**The bulk modulus of crystals that contain calcium: locating a target value**

Which crystal has a bulk modulus of 55.51 GPa, within 1.00 GPa? There are 8 crystals that contain calcium to choose from. We calculate the bulk modulus for one at a time, with PET-MAD-S 1.6+D3(BJ) in UPET 0.3.1.

Each candidate's mean nearest-neighbour distance is known from earlier calculations and is shown in the table.

| candidate | structure | mean nearest-neighbour distance (Å) |
|---|---|---|
| Ca2Mg4Bi3P | Cm | 2.82 |
| SrCa2SbN | P4/mmm | 2.65 |
| CaMg3Cl8 | C2/m | 2.53 |
| Rb2CaZnF6 | P4/mmm | 2.24 |
| K2Ca2BrCl5 | Cmmm | 2.82 |
| Ba3CaCl8 | Pm-3m | 3.01 |
| BaSrCa2N2Cl2 | R3m | 2.64 |
| CaAlSbO | P6_3mc | 2.14 |

Earlier results for crystals that contain calcium show that those with a larger mean nearest-neighbour distance mostly have a lower bulk modulus. We use this to choose the next candidate.

1. The first candidate is CaAlSbO. Its bulk modulus comes out as 62.41 GPa.
2. The value is above the target. The next candidate should have a larger mean nearest-neighbour distance. We take Rb2CaZnF6, whose mean nearest-neighbour distance is 2.24 Å. The result is 64.77 GPa.
3. The value for Rb2CaZnF6 went away from the target. The mean nearest-neighbour distance is clearly not the only factor. The search continues. We are too high. A crystal with a larger mean nearest-neighbour distance should help. BaSrCa2N2Cl2 has 2.64 Å and gives 54.81 GPa.

This matches the target of 55.51 GPa, so this crystal is the answer.